The task is to find, among 13 crystals of four elements, a crystal with a transverse speed of sound of 3.77 km/s, within 0.07 km/s. We calculate the transverse speed of sound for one candidate after another, with PBEsol in the unnamed code. Earlier calculations provide the mean nearest-neighbour distance of every candidate, which we collect here.

| candidate | structure | mean nearest-neighbour distance (Å) |
|---|---|---|
| Zr2CoAuSn2 | R3m | 2.6062 |
| Al2In2As3P | Pm | 2.4669 |
| Al2Ga4Sb3P3 | P3m1 | 2.4545 |
| Rb4CdAsP | R3m | 3.0089 |
| NaLi3Cu4O4 | Imm2 | 1.8887 |
| AlGaIn2S6 | R3 | 2.4451 |
| TaWMo2As4 | Pmm2 | 2.5448 |
| Ba2ZrHfO6 | P4/mmm | 2.2540 |
| SnPbSeS | R3m | 2.9152 |
| ZnBe3SeS3 | R3m | 2.1461 |
| Al3NiCuRu | Amm2 | 2.4539 |
| TiW2CN2 | P-6m2 | 2.1532 |
| Sr3LiAsO6 | R-3c | 2.0661 |

For crystals of four elements, earlier results suggest a simple trend: the mean nearest-neighbour distance and the transverse speed of sound tend to move in opposite directions, so a larger mean nearest-neighbour distance mostly means a lower transverse speed of sound. We let this trend guide the search.

We start the search with Zr2CoAuSn2 and obtain 2.67 km/s. That lies below the target, so we look for a smaller mean nearest-neighbour distance. The choice is TiW2CN2, whose mean nearest-neighbour distance is 2.1532 Å, and the result is 4.60 km/s. From a linear estimate based on the last two runs, the target should lie at a mean nearest-neighbour distance near 2.3480 Å. The closest candidate left is Ba2ZrHfO6, with 2.2540 Å. Its result is 3.73 km/s. This crystal is the one we were looking for, so the search ends here.